**Setting the band gap of MoS2 (R3m) with the number of layers: a worked example**

We want the band gap of MoS2 (R3m) to equal 0.937 eV, within 0.030 eV. The setting we vary is the number of layers. Each run is a PBEsol calculation in PySCF. The crystal structures were relaxed before these calculations. This was done with another method, rVV10. Only the following settings can be chosen for a run: 1, 2, 3 and 4 layers.

The first run is at 1 layer. It gives 1.599 eV. The first run sat at one end of the range of settings, and its result came out too high. That leaves settings on one side only. The next run, at 2 layers, gives 1.091 eV. We moved in the right direction, but not far enough. The next run is further on, at 3 layers. It gives 0.938 eV. That is what we wanted. The target of 0.937 eV is reached within the tolerance, and the search ends after three runs.